# Which thickness of a hydrogen-capped film with (111) faces gives C (diamond) the ionisation energy we want?

The task is to find the thickness of a hydrogen-capped film with (111) faces at which C (diamond) has an ionisation energy of 3.624 eV, within 0.020 eV. I use optB88-vdW in CP2K for the calculations. All calculations start from structures relaxed with another method, PBEsol. For this exercise, runs are possible at 6.2, 8.2, 10.3 and 12.3 Å only.

I begin with 10.3 Å, which yields 3.677 eV. I am above the target and do not yet know in which direction to go. At 6.2 Å I get 3.921 eV. I went in the wrong direction. The next run is at 12.3 Å, on the other side, and it yields 3.616 eV. That is close enough to 3.624 eV, and the search ends.